### Selection from crystals of space group P-3m1 that contain bismuth on the basis of bulk modulus

Which of 10 crystals of space group P-3m1 that contain bismuth has a bulk modulus of 85 GPa, within 5 GPa, was determined by calculating the bulk modulus of the candidates one by one with PBEsol in the unnamed code. For each candidate, the volume per atom obtained in earlier calculations is summarized in the table below.

<table>
<tr><th>candidate</th><th>volume per atom (Å³)</th></tr>
<tr><td>AgPtBi2</td><td>23.845</td></tr>
<tr><td>Ni2SnBi</td><td>17.722</td></tr>
<tr><td>LaAl2BiO6</td><td>13.105</td></tr>
<tr><td>Bi2Se3</td><td>29.125</td></tr>
<tr><td>BaCaLi2Bi2</td><td>28.402</td></tr>
<tr><td>EuIn2Bi2</td><td>31.736</td></tr>
<tr><td>Ba2Ag2BiAs</td><td>29.414</td></tr>
<tr><td>CaMg2Bi2</td><td>29.496</td></tr>
<tr><td>InBi2N3</td><td>15.200</td></tr>
<tr><td>BaSrLi2Bi2</td><td>30.197</td></tr>
</table>

Among crystals of space group P-3m1 that contain bismuth, a larger volume per atom has been found in earlier results to go mostly with a lower bulk modulus, and the selection was guided accordingly.

1. For CaMg2Bi2, the first candidate, the bulk modulus was calculated as 38 GPa.
2. Since the value fell short of the target, AgPtBi2, with a smaller volume per atom of 23.845 Å³, was calculated next, yielding 87 GPa.

With 87 GPa, AgPtBi2 satisfies the target of 85 GPa, and the search was concluded after two runs.